The goal is the biaxial strain in the (001) plane that brings the mean nearest-neighbour distance of Li3AgH8N4 (I-4) to 1.309 Å, with a tolerance of 0.001 Å. The runs use MACE-MPA-0+D3(BJ) in MACE. For this question, the workflow performs runs at -3, -1.5, 0, +1.5 and +3 % and at no intermediate setting.

Starting at −3 %, the calculation gives 1.306 Å. The value so far is too low. Since stretching a crystal usually moves its atoms apart, the search moves to 0 %, which gives 1.312 Å. A straight line through the last two runs reaches the target at about −1.5 %. The nearest available setting is −1.5 %, which gives 1.309 Å. This value falls within the tolerance, and the search concludes.